This section follows a search for the pressure that gives Ni7IrSi8 (Cm) a lattice parameter b of 6.605 Å, within 0.003 Å, the lattice parameter b being calculated with PBEsol in GPAW. At our disposal are runs at the settings 0, 2, 4 and 6 GPa and at no others, and it is within this set that the answer has to be found.

The search opens with a run at 4 GPa, which gives 6.622 Å.

It is known that pressure usually shortens the lattice parameters. With the current value too high, this fixes the side on which the search must continue, and the run with 6 GPa returned 6.604 Å.

The value is within the tolerance, so the search stops at this point.

Interpolating between the runs, one would reach exactly 6.605 Å at about 5.89 GPa.